Screening crystals that contain carbon for a target density

We want to find, among 13 crystals that contain carbon, one whose density is 2.26 g/cm³ to within 0.20 g/cm³. Each candidate is calculated in turn with vdW-DF3-opt1 in Quantum ESPRESSO 7.5.

For guidance, the table below gives the known mean atomic mass of each candidate.

| candidate | mean atomic mass (u) |
|---|---|
| SiC (wurtzite) | 20.0 |
| Nb4V2C3 (P-3m1) | 56.6 |
| H5C5N3O (P-1) | 8.8 |
| H9C14I (Pnma) | 12.7 |
| Ta2Nb4C3 (P-3m1) | 85.5 |
| CaC2 (C2/m) | 21.4 |
| Zr2Nb4C3 (P-3m1) | 65.6 |
| SrC2 (C2/m) | 37.2 |
| H3C4N (P-1) | 8.1 |
| BaC2 (C2/m) | 53.8 |
| Ti2Nb4C3 (P-3m1) | 55.9 |
| MgC2 (C2/m) | 16.1 |
| Si3Ge2C (Cmc2_1) | 40.3 |

Among crystals that contain carbon, a higher mean atomic mass has mostly gone together with a higher density in earlier results. We use this to choose the next candidate.

For Si3Ge2C, the first candidate, the calculation yields 3.99 g/cm³. The target lies below this value. The next crystal should have a lower mean atomic mass, and CaC2, at 21.4 u, is chosen. Its result is 2.27 g/cm³. This crystal therefore fulfils the search, which ends after two runs.